The task is to find, among 12 crystals of space group P3m1 that contain nitrogen, a crystal whose longitudinal speed of sound is 5.36 km/s, with a tolerance of 0.10 km/s. Each candidate is calculated in turn using PBEsol in the unnamed code.

The following table shows the volume per atom of the candidates, as found in earlier calculations.

| candidate | volume per atom (Å³) |
|---|---|
| HfTi2CN2 | 10.26 |
| Ta2V2CN | 12.01 |
| ZrHf2TaN4 | 11.22 |
| TiVMo2N4 | 9.40 |
| AlGaInN3 | 12.38 |
| HfWN | 13.39 |
| Ta2NbCN2 | 10.83 |
| TiNb4CN4 | 10.56 |
| Zr2HfC2N | 12.30 |
| WPN | 12.14 |
| TiNb2CN2 | 10.31 |
| Al2Ga3BN6 | 10.01 |

Among crystals of space group P3m1 that contain nitrogen, a larger volume per atom has mostly gone together with a lower longitudinal speed of sound in earlier results, and this is used to choose among the candidates.

The search begins with TiVMo2N4, for which the calculation gives 9.24 km/s. That is too high, so the next candidate is a crystal with a larger volume per atom: HfWN, whose volume per atom is 13.39 Å³. It gives 5.36 km/s. This is the crystal that was sought, so the search stops after two runs.